**Screening crystals that contain aluminium by minimum direct gap**

Goal: a minimum direct gap of 6.7 eV, within 0.2 eV, among 14 crystals that contain aluminium. Candidates are calculated singly with PBEsol+D3 in SIESTA. From earlier calculations, the candidates have the following formation energies:

| candidate | formation energy (eV/atom) |
|---|---|
| AlGa3Sb4 (P-4m2) | −0.112 |
| LaAlS3 (R-3c) | −1.790 |
| Rb2KAlF6 (Fm-3m) | −3.362 |
| AlTlAsP (R3m) | −0.115 |
| Al2TeSe (R3m) | −0.466 |
| Al2O3 (C2/m) | −3.116 |
| AlGaIn2O6 (P-6m2) | −2.140 |
| Al5InSb6 (P31m) | −0.103 |
| Al2O3 (R-3) | −3.098 |
| Al3BAs4 (P-43m) | −0.227 |
| Rb2AlAuF6 (Fm-3m) | −2.715 |
| AlGa3Sb2P2 (Amm2) | −0.210 |
| Al2O3 (R3m) | −3.064 |
| AlGaCu2Te4 (I-4) | −0.156 |

Earlier results hold a useful trend for crystals that contain aluminium. Their minimum direct gaps mostly fall as their formation energies rise, so a higher formation energy points to a smaller minimum direct gap, and this guides the choice.

We start with Rb2AlAuF6 and obtain 1.5 eV. Below the target: the next choice is Rb2KAlF6, with a lower formation energy of −3.362 eV/atom, giving 6.7 eV. Its value matches the target of 6.7 eV within the tolerance, so this is the crystal we were looking for.